At which biaxial strain in the (0001) plane does the density of LaY (WC type) come to 5.74 g/cm³, within 0.01 g/cm³? This is determined from LDA calculations carried out in GPAW. The set of settings at which runs are possible is limited to 0, +1.2, +2.4 and +3.6 %.

Starting at 0 %, the calculation returns 6.02 g/cm³.

The current value is too high. It is known that stretching a crystal usually lowers its density. The search therefore moves to +1.2 %, which yields 5.93 g/cm³.

Linear estimation from the last two results places the target near +3.7 %. The closest setting available is +3.6 %, where the value is 5.74 g/cm³.

With 5.74 g/cm³ at +3.6 %, the target of 5.74 g/cm³ is met, after three runs.